At which pressure does the lattice parameter a of ZrTiSe4 (P-4m2) come to 4.452 Å, within 0.002 Å? Calculations with PBEsol, run in Quantum ESPRESSO, are used to answer this. Runs can be performed at the following settings only: 0, 1, 2 and 3 GPa.

The first run is made at 0 GPa. Result: 4.498 Å. So far the result is too high. It is known that pressure usually shortens the lattice parameters. The next setting was therefore 2 GPa, which gave 4.467 Å. A straight line through the two latest results meets the target at about 3.0 GPa. The setting 3 GPa is taken as nearest and gives 4.453 Å. The target of 4.452 Å is met within the tolerance. The search is complete after three runs.